Among 12 crystals of two elements, one is sought whose density equals 3.252 g/cm³ within 0.200 g/cm³. The candidates are calculated one after the other with GFN1-xTB in tblite 0.8.0. Already known for all candidates is the mean atomic mass, listed in the table below.

\begin{tabular}{lrr}
\hline
candidate & structure & mean atomic mass (u) \\
\hline
GeSn & P-3m1 & 95.67 \\
AlAs & wurtzite & 50.95 \\
Si2Sn & Cm & 58.29 \\
Si5Ge3 & P-43m & 44.79 \\
Si7Sn & Amm2 & 39.41 \\
Si5Sn3 & P-4m2 & 62.07 \\
BiSe & zinc blende & 143.98 \\
Bi2Se & I4\_1/amd & 165.64 \\
BiTe & P6\_3/mmc & 168.29 \\
Ge7Pb & Amm2 & 89.45 \\
Ge7Sn & R3m & 78.39 \\
AgI & CsCl type & 117.39 \\
\hline
\end{tabular}

Since earlier results for crystals of two elements show that a higher mean atomic mass mostly accompanies a higher density, this relation serves as a guide in choosing among the candidates.

The first crystal calculated is Ge7Pb, with a result of 5.640 g/cm³. To lower the result, the search moves to a lower mean atomic mass: Si5Ge3, with 44.79 u, gives 3.257 g/cm³. The search is thus complete: this crystal meets the requirement within the tolerance.